At what strain along [001] under uniaxial stress does the band gap of SiC (zinc blende) reach 0.978 eV, within 0.020 eV? Calculations with PBEsol in GPAW 26.7.0 answer the question. Runs were possible at a fixed set of values, namely -3, -2, -1 and 0 %.

The search begins at -1 %, which gives 1.103 eV. The value is too high. One run cannot tell us the direction, so we try -2 % next. The result is 0.968 eV. This meets the target closely enough, and the search ends.